The question is which pressure brings the volume per atom of YSc2N3 (P-3m1) to 12.44 Å³, within 0.04 Å³. It is answered by PBE calculations carried out with Quantum ESPRESSO. Runs are available at 0, 3, 6 and 12 GPa and at no intermediate or further settings.

The first calculation is done at 0 GPa and gives 12.55 Å³. Because pressure lowers the volume per atom, a value that is too high indicates which side to search. The next setting was 3 GPa, and the result was 12.35 Å³. Neither 0 GPa nor 3 GPa gives a result within the tolerance, although 12.44 Å³ lies between the two, and no setting lies between them. Of the two, 3 GPa is closer, with 12.35 Å³. A linear estimate puts the target at about 1.7 GPa.